Runs with PBEsol in Quantum ESPRESSO are made on 11 films that contain oxygen, one candidate at a time, to find one with an ionisation energy of 6.3 eV to within 0.2 eV. The table below gives the mean nearest-neighbour distance of every candidate, taken from earlier calculations.

```
candidate,crystal structure,film,mean nearest-neighbour distance (Å)
Sc2HfGeO7(010),Cm,8.8 Å,1.8752
Sb2PClO(100),P4/nmm,7.8 Å,2.3937
BaO(110),rock salt,9.8 Å,2.6006
ZnHgO2(11-20),P3m1,6.7 Å,1.9301
MgZnCdO3(100),Imm2,5.0 Å,1.9527
Zn2CdO3(110),I4/mmm,4.5 Å,2.1144
BeO(10-10),wurtzite,7.0 Å,1.5671
HfTiO4(010),P2_1/m,3.8 Å,1.8547
ZnCdO2(11-20),P3m1,6.8 Å,1.9647
Li2CdSiO4(100),C2/m,4.8 Å,1.8741
LaY3O6(010),Cm,3.7 Å,2.1470
```

The choice is steered by earlier results for films that contain oxygen, in which mean nearest-neighbour distance and ionisation energy mostly move in opposite directions, a larger mean nearest-neighbour distance going with a lower ionisation energy.

The first candidate is LaY3O6(010), and its ionisation energy comes out as 4.7 eV. The value falls short, so we pick HfTiO4(010), with a smaller mean nearest-neighbour distance of 1.8547 Å. Result: 7.6 eV. A straight line through the last two results puts the target at a mean nearest-neighbour distance of about 1.9857 Å. Of those left, ZnCdO2(11-20) (1.9647 Å) is nearest, and it gives 5.9 eV. By a linear estimate the target sits at a mean nearest-neighbour distance of about 1.9388 Å, so the next candidate is ZnHgO2(11-20), with 1.9301 Å, the nearest of those left. Result: 6.2 eV. This is the crystal we were looking for, so the search stops here.